Strain along [100] under uniaxial stress as a handle on the volume per atom of Zn2SeS (P-4m2)

At which strain along [100] under uniaxial stress does the volume per atom of Zn2SeS (P-4m2) come to 21.364 Å³, within 0.006 Å³? Calculations with Stillinger-Weber in LAMMPS answer this. You may choose from -1.5, -1, -0.5 and 0 %, and no other settings are possible.

A first calculation at 0 % yields 21.477 Å³. So far the result is too high, and it is known that stretching a crystal usually gives it more volume. The search therefore continues with −0.5 % and obtains 21.439 Å³. Taking a straight line through the last two points, the target falls at about −1.49 %. Running at the nearest setting, −1.5 %, gives 21.363 Å³. This meets the target: at −1.5 % the value is 21.363 Å³, close enough to 21.364 Å³, after three runs in total.